Setting the mean nearest-neighbour distance of InAs (zinc blende) through the choice of pressure

We seek the pressure at which the mean nearest-neighbour distance of InAs (zinc blende) reaches 2.6472 Å within 0.0030 Å, using calculations with r2SCAN in VASP. Runs exist for 0, 1, 2, 3 and 4 GPa and for no other setting.

A first run at 3 GPa gives 2.6047 Å. The current value is too low, and pressure usually brings the atoms closer together. Accordingly, 2 GPa is tried next and yields 2.6173 Å.

A linear estimate from the last two runs puts the target at about -0.4 GPa. The nearest setting available is 0 GPa, which gives 2.6454 Å. The target of 2.6472 Å is thus met within tolerance, after three runs.